The target is an ionisation energy of 5.8 eV for In2PN (P3m1), to within 0.1 eV. The setting varied is thickness of a film with (11-20) faces, and each run uses HSE03 in VASP 6.6.1. All structures were first relaxed with PBE. Of all possible settings, only 3.9, 5.8, 7.8 and 9.7 Å are covered by calculations.

The search begins at 7.8 Å, with a result of 5.5 eV. Since one run cannot show the direction, a second is made at 3.9 Å after this low value. It returns 5.8 eV. With that, the result lies within the tolerance, and the search stops after two runs.